The task is to find, among 13 crystals with the Heusler structure, one whose minimum optical phonon frequency is 255.38 cm⁻¹ to within 6.00 cm⁻¹. Each candidate is calculated in turn with r2SCAN in GPAW. From earlier calculations we already know the mean nearest-neighbour distance of every candidate. These values are collected in the following table.

| candidate | mean nearest-neighbour distance (Å) |
|---|---|
| LiIn2Rh | 2.8031 |
| LiIn2Pd | 2.8384 |
| Al2CoPt | 2.5785 |
| LiRh2As | 2.5593 |
| LiGa2Pd | 2.6454 |
| Al2CoRu | 2.5263 |
| Li2InPb | 2.9970 |
| LiCdPd2 | 2.7200 |
| AlFeCo2 | 2.4560 |
| Li2MgPb | 2.9354 |
| CdAg2Au | 2.8629 |
| NaLi2Pb | 3.0278 |
| LiAl2Pd | 2.6295 |

Earlier results for crystals with the Heusler structure show that those with a larger mean nearest-neighbour distance mostly have a lower minimum optical phonon frequency. We use this to guide the choice.

The search starts at NaLi2Pb, and the minimum optical phonon frequency we obtain is 132.37 cm⁻¹.

The result is below the target, so the next candidate should have a smaller mean nearest-neighbour distance. We take Al2CoPt, whose mean nearest-neighbour distance is 2.5785 Å, and get 173.67 cm⁻¹.

Since we are below the target, we move to a smaller mean nearest-neighbour distance. The candidate is AlFeCo2 (2.4560 Å), and it gives 255.03 cm⁻¹.

This result agrees with 255.38 cm⁻¹ within the tolerance, and the search ends with this crystal after three runs.